For Sr3Ru2Br2O5 (I4/mmm), we want a density of 5.762 g/cm³ (within 0.004 g/cm³) and ask which biaxial strain in the (001) plane gives it. Calculations with PBEsol in VASP were used to find out. Only the settings -3, -1.5, 0, +1.5 and +3 % were possible for the runs.

At 0 %, the result is 5.819 g/cm³.

The value is above the target, but from a single run we do not know in which direction to move. A second run at +3 % gives 5.850 g/cm³.

We went in the wrong direction there. Switching to the other side, at -1.5 %, gives 5.785 g/cm³.

From a straight line through the last two runs we expect the target at about -3.1 %. The nearest setting is -3 %, giving 5.765 g/cm³.

This meets the target of 5.762 g/cm³ within the tolerance, which ends the search.